The task was to find the biaxial strain in the (001) plane that brought the band gap of CsSO2F (Pnma) to 4.56 eV, within 0.01 eV. Calculations were done with WC in SIESTA. Structural relaxation had been done separately, with PBEsol. The available runs covered -3, -2, -1 and 0 % and no other settings.

The search began at 0 %, with a result of 4.64 eV.

With the first run at one end of the range and its value too high, the remaining settings all lay on one side. We ran -2 % next and obtained 4.59 eV.

A straight line through the last two runs reached the target at about -3.2 %. The nearest available setting was -3 %, which gave 4.56 eV.

This was within the tolerance, and the search ended after three runs.